A minimum direct gap to order: picking from sheets that contain selenium

One by one, 10 sheets that contain selenium can be calculated with PBE+D3(BJ) in Quantum ESPRESSO. The question is which of them has a minimum direct gap of 1.077 eV, within 0.040 eV. From earlier calculations, the mean nearest-neighbour distance of each candidate is already known:

```
candidate                             form  mean nearest-neighbour distance (Å)
Sn4SeS7                           2 layers                               2.5963
GaInSe2      turned 180°, Se over a hollow                               2.5747
InSb3Te3Se3                   single layer                               2.8457
ZnBi2Se4                      single layer                               2.7733
GeSnSe4                       single layer                               2.6104
SiSeS                         single layer                               2.3739
Bi2Se2S                       single layer                               2.8732
Sb2Te2Se              parallel, Te over Te                               2.9531
Al2SeS                 parallel, Se over S                               2.3837
Bi2TeSe2           turned 180°, Se over Se                               2.9407
```

Earlier results for sheets that contain selenium show that those with a larger mean nearest-neighbour distance mostly have a smaller minimum direct gap. This guides the choice of the next candidate. The search starts with Al2SeS, whose minimum direct gap turns out to be 2.502 eV. That is too high, so the next candidate should have a larger mean nearest-neighbour distance: Bi2Se2S, at 2.8732 Å. It gives 1.297 eV. Since the result is too high, the search turns to Sb2Te2Se, whose mean nearest-neighbour distance is larger at 2.9531 Å. Its result is 0.405 eV. The value falls short, which calls for a smaller mean nearest-neighbour distance. Next comes Bi2TeSe2, with 2.9407 Å, and it yields 1.086 eV. That matches the target of 1.077 eV within the tolerance, so the search ends with this crystal.